**Finding the pressure that gives CsCdCl3 (cubic perovskite) a desired density**

This section seeks the pressure at which CsCdCl3 (cubic perovskite) attains a density of 4.25 g/cm³, to within 0.01 g/cm³, using PBEsol as implemented in Quantum ESPRESSO. Calculations are available only at 0, 0.5, 1 and 1.5 GPa, so the answer can be given only in terms of these settings.

The first setting tried is 1.5 GPa, which gives 4.29 g/cm³. The value obtained so far is too high, and since pressure raises the density, the next run was placed at 0.5 GPa, which gave 4.19 g/cm³. The last two runs, joined by a straight line, suggest that the target lies at about 1.10 GPa. The next run therefore uses 1 GPa, the nearest setting available, and gives 4.24 g/cm³. Since this agrees with the target of 4.25 g/cm³ within the tolerance, no further runs are needed.